Calculations with PET-MAD-S 1.6 in UPET 0.3.1 are used to establish the pressure that gives W5Mo3 (P2) a volume per atom of 15.3 Å³, to within 0.1 Å³. Calculations are available only at the settings 0, 4, 8, 12 and 16 GPa.

At 0 GPa, a value of 15.9 Å³ is obtained. Because pressure lowers the volume per atom, a value that is too high indicates on which side the search should continue. Accordingly, 4 GPa is tried next, and 15.6 Å³ is obtained. A linear estimate from the last two results places the target near 8.0 GPa. The closest setting available is 8 GPa, which yields 15.3 Å³. Agreement with the target within the tolerance is reached, and the search is closed, three runs having been made.